Finding the share of Ta replaced by Mo that gives TaNb (CsCl type) a chosen density of states near the Fermi level

This protocol describes a search for the share of Ta replaced by Mo at which the density of states near the Fermi level of TaNb (CsCl type) equals 1.086 states/eV per atom within 0.030 states/eV per atom. All runs use LDA in Elk. The crystal structures had been relaxed with PBEsol before these calculations. No settings other than 0, 33.3, 66.7 and 100 % can be used for a run.

Run 1 is made at 100 %. Result: 0.664 states/eV per atom. Because the opening run was made at an extreme setting and already gave a value that is too low, the search can only move in one direction. We continue with 66.7 %, which yields 0.850 states/eV per atom.

The last two runs, joined by a straight line, point to roughly 24 %. At 33.3 %, the nearest setting available, the result is 1.069 states/eV per atom. The result is within the tolerance, which completes the search. In total we made three runs.